At which strain along a shortest lattice vector under uniaxial stress does the band gap of W2MoS6 (single layer) come to 1.798 eV, within 0.020 eV? Calculations with PBE+rVV10L, carried out in VASP, are used to answer this. The crystal structures had been relaxed with PBEsol before these calculations. A run may be performed at each of the settings 0, +1.2, +2.4 and +4.8 %, but at no other setting.

The first run, at 0 %, gives 1.865 eV. The first run, at the extreme setting, gave a value that was too high, which leaves only one direction open. The run at +2.4 % comes next and yields 1.751 eV.

Taking the last two runs and assuming a straight line, the target is expected near +1.4 %. The nearest possible setting is +1.2 %, and it gives 1.806 eV. This result is acceptable within the tolerance, which ends the search.